The aim is to find, among 12 crystals of four elements, a crystal whose minimum direct gap equals 5.6 eV to within 0.1 eV. Candidates are evaluated successively by mBJ calculations with VASP. The crystal structures were relaxed beforehand with r2SCAN.

The table below lists the previously known mean atomic mass of each candidate.

| candidate | structure | mean atomic mass (u) |
|---|---|---|
| BaCaZr2O6 | Amm2 | 45.59 |
| ScGaIn2N4 | Cm | 50.04 |
| ScZn4InO7 | P6_3/mmc | 41.02 |
| Zr2HfTiO8 | I-42m | 44.73 |
| NbPb2BiO6 | I4/m | 81.23 |
| Sc2AsPO8 | I-4m2 | 26.98 |
| Zn2BeSeS2 | I-4m2 | 47.14 |
| BaSrZr2O6 | P4/mmm | 50.34 |
| Sr2HfPbO6 | Fm-3m | 65.69 |
| Zn2CdHg2S5 | Imm2 | 80.47 |
| Mg2GaAgSe4 | I-42m | 67.76 |
| LaAl2BiO6 | R32 | 49.78 |

The choice of the next candidate is informed by earlier results for crystals of four elements, in which the minimum direct gap tends to be smaller where the mean atomic mass is higher.

For the first candidate, Zn2BeSeS2, the calculation yields 3.8 eV. This result is too low, so a crystal with a lower mean atomic mass is chosen next: ScZn4InO7, with a mean atomic mass of 41.02 u. It gives 3.0 eV. Contrary to the rule of thumb, ScZn4InO7 moved the result away from the target. Evidently the mean atomic mass does not account for everything, and the search goes on. With the result too low, Sc2AsPO8 is selected for its lower mean atomic mass (26.98 u). Its calculated value is 5.6 eV. Its result meets the target of 5.6 eV, so this is the crystal that was looked for.